**Finding the share of S replaced by Se that gives MgS (rock salt) a target lattice parameter a**

For MgS (rock salt), the share of S replaced by Se giving a lattice parameter a of 5.345 Å within 0.010 Å is sought through rSCAN calculations in GPAW 26.7.0. Runs are available at 0, 50, 75 and 100 % and at no intermediate values.

A first calculation at 75 % returns 5.406 Å.

This is too high, and one run does not indicate the direction, so a second run at 100 % follows. It gives 5.470 Å.

Linear estimation from the last two points suggests about 51 %, so 50 % is run next, yielding 5.339 Å.

Since this matches the target of 5.345 Å within the tolerance, no further runs are needed.